Goal: a volume per atom of 14.90 Å³ for NiSiGe (half-Heusler), within 0.02 Å³, by varying the biaxial strain in the (001) plane. All runs use PBE in CP2K. Calculations can be run at -2, -1, 0, +1 and +2 % and at no other settings.

The first run, at 0 %, gives 14.79 Å³. With the value too low, the search moves toward +2 % because stretching a crystal usually gives it more volume. That run gives 15.03 Å³.

The linear estimate from the last two runs is about +0.9 %. The next run uses the nearest available setting, +1 %, and gives 14.91 Å³. This meets the target 14.90 Å³ within the tolerance. The search ends here, after three runs.